**Which biaxial strain in the (0001) plane gives Te (P3_121) the wanted density**

The aim is to find the biaxial strain in the (0001) plane at which the density of Te (P3_121) comes to 6.58 g/cm³, within 0.02 g/cm³, using PBE+D3(BJ) calculations in GPAW. Calculations can be carried out only at the following settings: -2, -1, 0, +1 and +2 %.

The first run, at 0 %, gives 6.68 g/cm³. Because stretching a crystal usually lowers its density, a value that is too high indicates which side to search next. The choice is +1 %, giving 6.59 g/cm³. This is within the tolerance of the target, and the search ends.